We are given 14 crystals that contain iron and wish to find one whose mean nearest-neighbour distance lies within 0.03 Å of 2.20 Å. The mean nearest-neighbour distance is computed for a single candidate at a time, with PBE in VASP.

The table lists the candidates together with their mean atomic masses, which are already known.

```
candidate	mean atomic mass (u)
Rb2NaFeF6 (Fm-3m)	36
FeCoNi2 (Cmmm)	58
MnFeP (P4/nmm)	47
Fe2CoNi2Pt3 (R3m)	109
Ca2NbFeO6 (Pmm2)	32
MnFeNi5Pd (Amm2)	64
TiFe3O6 (R3)	31
FeCoSb4 (Fdd2)	100
Fe2CoPt3Rh2 (Pmm2)	120
FePdSi2 (P2_1)	55
FeAsO3 (R3m)	36
Fe4Co2NiPt (C2/m)	74
FeNiPdRh (Pmmm)	81
FeCl3 (ReO3 type)	41
```

In earlier results for crystals that contain iron, those with a higher mean atomic mass have mostly had a larger mean nearest-neighbour distance, so we choose candidates with this in mind. For the first candidate, FeCl3, we obtain a mean nearest-neighbour distance of 2.38 Å. Since the value is too high, we choose TiFe3O6, with a lower mean atomic mass of 31 u, and obtain 1.92 Å. The target has not been reached, and so the next choice is Rb2NaFeF6, with a higher mean atomic mass (36 u). This gives 2.22 Å. This crystal is therefore the one we wanted, found after three runs.